Pressure required for a target mean nearest-neighbour distance in Hf2TiRuN4 (Pmmm)

The question is which pressure brings the mean nearest-neighbour distance of Hf2TiRuN4 (Pmmm) to 2.1818 Å, with a tolerance of 0.0007 Å. It is answered with PBE calculations in VASP. Results can be obtained for 0, 2, 4 and 6 GPa, and for no setting in between or beyond.

At 0 GPa, the first calculation gives 2.1860 Å. The next run uses 4 GPa and gives 2.1767 Å. It was chosen because the value so far is too high and pressure usually brings the atoms closer together. The last two runs define a straight line that meets the target at about 1.8 GPa. Running at the nearest available setting, 2 GPa, gives 2.1814 Å. This is within the tolerance, and the search ends here.

The table lists the runs above in the sequence in which they were made.

| pressure (GPa) | mean nearest-neighbour distance (Å) |
|---|---|
| 0 | 2.1860 |
| 4 | 2.1767 |
| 2 | 2.1814 |